This section searches 11 crystals of space group P-4m2 for an effective electron mass of 0.273 mₑ within 0.020 mₑ, calculating one candidate after another with PBE in VASP.

Values of band gap for the candidates, from earlier calculations:

\begin{tabular}{lr}
\hline
candidate & band gap (eV) \\
\hline
B4Sb3As & 0.66 \\
Cs2Sr2Br3Cl3 & 4.50 \\
RbMgScN2 & 1.29 \\
Li4Hf2SiGeO10 & 4.51 \\
Cs2Sn2I3Cl3 & 0.76 \\
MgZnSe2 & 1.73 \\
Rb2Cd2I3Cl3 & 0.35 \\
ZrHf3S8 & 0.75 \\
HfSiO4 & 2.24 \\
AlGaIn2P4 & 1.14 \\
Nb2AsPO10 & 3.23 \\
\hline
\end{tabular}

In earlier results for crystals of space group P-4m2, the effective electron mass mostly rises with the band gap: a larger band gap goes with a larger effective electron mass. The candidates are chosen accordingly.

The first run, on ZrHf3S8, yields 0.495 mₑ.

Since the value lies above the target, Rb2Cd2I3Cl3 is chosen for its smaller band gap of 0.35 eV. It yields 0.168 mₑ.

A straight line through the last two results puts the target at a band gap of about 0.48 eV. Of the crystals left, B4Sb3As comes nearest, with 0.66 eV, and gives 0.337 mₑ.

For the target of 0.273 mₑ, the results so far and the search rule place the band gap of the wanted crystal between 0.35 eV and 0.66 eV. None of the untried candidates falls within these bounds. The nearest value found was 0.337 mₑ, for B4Sb3As.